# Identification of a crystal with a target maximum zone-centre phonon frequency without LO shift among crystals of three elements

Among 10 crystals of three elements, the one with a maximum zone-centre phonon frequency without LO shift of 668.87 cm⁻¹, within 20.00 cm⁻¹, was sought. The maximum zone-centre phonon frequency without LO shift was calculated for one candidate at a time at the PBEsol level with VASP. The mean atomic mass of each candidate, which is already known, is listed in the following table.

\begin{tabular}{lrr}
\hline
candidate & structure & mean atomic mass (u) \\
\hline
NaHgP & P4/nmm & 85 \\
Al5GaP6 & Pmm2 & 33 \\
ZnSnO2 & Pm & 54 \\
SrCdF4 & R-3m & 46 \\
Sc2GaN3 & P3m1 & 34 \\
LiClO3 & P2\_1/m & 18 \\
Al3GaSb4 & Cm & 80 \\
ZrNi2Si2 & I4/mmm & 53 \\
Al4P3N & P-43m & 27 \\
Zn4Te3Se & P-4m2 & 90 \\
\hline
\end{tabular}

Among crystals of three elements, a higher mean atomic mass has been found in earlier results to go mostly with a lower maximum zone-centre phonon frequency without LO shift, and the selection was guided accordingly. The first candidate was ZrNi2Si2, for which a maximum zone-centre phonon frequency without LO shift of 500.61 cm⁻¹ was obtained. Since the value fell short of the target, Sc2GaN3, with a lower mean atomic mass of 34 u, was calculated next, yielding 667.53 cm⁻¹. Agreement within the tolerance was thereby obtained, and the search among the crystals was ended after two runs.